Which of 13 crystals that contain antimony has a minimum direct gap of 1.50 eV, within 0.06 eV? To find out, we calculate the minimum direct gap with PBEsol in Quantum ESPRESSO 7.5, one candidate at a time.

The table below lists the formation energy for each candidate, taken from earlier calculations.

\begin{tabular}{lr}
\hline
candidate & formation energy (eV/atom) \\
\hline
Ba2InSbSe5 (Cmc2\_1) & -1.184 \\
Ga7SbAs6 (I-4m2) & -0.270 \\
AlIn2Sb2P (I-4m2) & -0.104 \\
AlGa3SbP3 (R3m) & -0.306 \\
Sr3SbCl3 (Pm-3m) & -1.969 \\
AlCdSbSe (R3m) & -0.373 \\
AgSbS2 (R3m) & -0.146 \\
NaSb (P2\_1/c) & -0.313 \\
ScPtSb (half-Heusler) & -1.184 \\
Ca6SbPN2 (P4/mmm) & -1.149 \\
CsNb2SbO7 (P4/mmm) & -2.204 \\
Al3In2SbAs4 (R3m) & -0.261 \\
LiAgSb2F12 (R-3m) & -2.226 \\
\hline
\end{tabular}

Earlier results for crystals that contain antimony show that those with a higher formation energy mostly have a smaller minimum direct gap. We used this to guide our choice of candidates. The calculation for NaSb, the first candidate, gives 0.59 eV. The result is below the target. Following the rule of thumb, we turn to a lower formation energy and try Ba2InSbSe5 (−1.184 eV/atom), which gives 1.18 eV. We need to bring the value up, so the next crystal should have a lower formation energy. We pick CsNb2SbO7 (−2.204 eV/atom) and get 1.98 eV. Since we are above the target, we look for a higher formation energy. For Sr3SbCl3 it is −1.969 eV/atom, and the result is 1.53 eV. This is the crystal we were looking for, so the search ends here after four runs.